The aim is to find, among 13 crystals of space group R-3m, one with a density of 17.12 g/cm³, within a tolerance of 0.20 g/cm³. The calculations use SevenNet-0 in SevenNet and are done one candidate at a time. Each candidate's mean atomic mass is known in advance and appears in the table below.

| candidate | mean atomic mass (u) |
|---|---|
| BaPbI2F2 | 106.1 |
| CuAsTe2 | 98.4 |
| Mg3Zn2O5 | 28.4 |
| KCrS2 | 38.8 |
| Nb2Fe3Mo | 74.9 |
| ErVC2 | 60.6 |
| Zr3Mo2 | 93.1 |
| Fe2Pt3 | 139.4 |
| VNi4Si10 | 37.8 |
| ScTaC2 | 62.5 |
| Pb2TeSe | 155.2 |
| Ti4CN3 | 30.7 |
| ScHfC2 | 61.9 |

For crystals of space group R-3m, earlier results suggest that a higher mean atomic mass usually comes with a higher density, and the search follows this. First we calculate Ti4CN3, which gives 5.23 g/cm³. Too low. Moving to a higher mean atomic mass, the search takes Fe2Pt3, at 139.4 u, which returns 17.01 g/cm³. So this is the crystal that was looked for, and no further candidates need to be checked.